## How the biaxial strain in the (111) plane can be chosen to give Li3ClO (Pm-3m) a set minimum direct gap

Our aim is to find the biaxial strain in the (111) plane at which Li3ClO (Pm-3m) has a minimum direct gap of 6.434 eV, within 0.005 eV. To this end we carry out a series of HSE06 calculations in VASP 6.6.1. The geometries entering these calculations come from a prior relaxation with PBEsol. Here the choice is limited: a run can be performed at 0, +0.75, +1.5 and +2.25 %, and at no other setting.

Starting at 0 %, we obtain 6.460 eV. The first run was made at one end of the range of settings, and its value came out too high. Only settings on one side of it are left to try, so we turn next to +0.75 %, which gives 6.432 eV. Since this is within the tolerance of the target, the search ends at this point. By interpolation between the runs, we can place the exact value of 6.434 eV at roughly +0.696 %.